## Effective hole mass as the selection criterion among crystals that contain bromine

This search looked for an effective hole mass of 1.0 mₑ, within 0.1 mₑ, among 10 crystals that contain bromine. The effective hole mass was computed candidate by candidate with r2SCAN+D3(BJ) in VASP.

Earlier calculations had already given the band gap for every candidate. These values are shown in the table.

\begin{tabular}{lrr}
\hline
candidate & structure & band gap (eV) \\
\hline
BeBr2 & Ibam & 5.947 \\
Be2IBr3 & Cm & 5.412 \\
InBr3 & C2/m & 3.050 \\
TiPbBr6 & P312 & 1.652 \\
TeBr2 & rutile & 1.006 \\
PBr3 & P6\_3 & 3.316 \\
NbSeSBr2 & C2/m & 1.213 \\
Be2BrCl3 & Cm & 6.653 \\
GeBr4 & P-43m & 2.707 \\
SiBr4 & P2\_1/c & 4.662 \\
\hline
\end{tabular}

Among crystals that contain bromine, a larger band gap had mostly gone with a larger effective hole mass in earlier results. The search used this as a guide, within crystals that contain bromine only.

Candidate 1, TiPbBr6, gave an effective hole mass of 1.5 mₑ. Above target, so the search moved to a smaller band gap: TeBr2 (1.006 eV) gave 1.1 mₑ. With this result inside the tolerance, the crystal was identified and no further candidates were examined. The search used two runs.